Which of 13 crystals of four elements has a maximum zone-centre phonon frequency without LO shift of 354.5 cm⁻¹, within 20.0 cm⁻¹? The maximum zone-centre phonon frequency without LO shift is calculated with MACE-MPA-0 in MACE 0.3.16, one candidate at a time. The following table lists the volume per atom of the candidates. All values come from earlier calculations.

| candidate | structure | volume per atom (Å³) |
|---|---|---|
| Ti3NiPd2Ge3 | Amm2 | 15.17 |
| La2TaPO8 | Cm | 12.60 |
| TaAlN2O | Fmmm | 11.80 |
| Cs2Sn2Br3Cl3 | P-4m2 | 38.17 |
| Al6CoNiRu | P3m1 | 15.71 |
| Co2Cu3AgSn2 | Amm2 | 14.59 |
| KFeSeS | Cc | 25.24 |
| Fe2CuPtB4 | Pm | 8.90 |
| GaIn2As2P | Cm | 26.63 |
| In2Ni2SnSb | P-4m2 | 20.57 |
| ScInCu2O4 | P2/m | 13.77 |
| Al4AsPTe3 | P-6m2 | 26.94 |
| ZrGe3Sn2O9 | Cmmm | 14.07 |

For crystals of four elements, a larger volume per atom mostly goes with a lower maximum zone-centre phonon frequency without LO shift. The search uses this trend to pick candidates. We start with Cs2Sn2Br3Cl3. The calculated maximum zone-centre phonon frequency without LO shift is 210.9 cm⁻¹. This is too low. So a crystal with a smaller volume per atom is next: Al4AsPTe3, with a volume per atom of 26.94 Å³. It gives 350.5 cm⁻¹. This crystal meets the target of 354.5 cm⁻¹. No more candidates need testing.